Finding the biaxial strain in the (10-10) plane that gives Ti (hcp) a target mean nearest-neighbour distance

For Ti (hcp) we ask which biaxial strain in the (10-10) plane gives a mean nearest-neighbour distance of 2.872 Å within 0.006 Å. The answer comes from a series of r2SCAN calculations carried out in the unnamed code. We can only run the calculation at the following settings: -2.4, -1.2, 0, +1.2 and +2.4 %.

The first run, at +2.4 %, gives 2.910 Å. At this point the value is too high. Recall that stretching a crystal usually moves its atoms apart. Following this, we move to 0 %, which gives 2.871 Å. That is within the tolerance, and the search ends here. Interpolated between the runs, exactly 2.872 Å corresponds to about +0.06 %.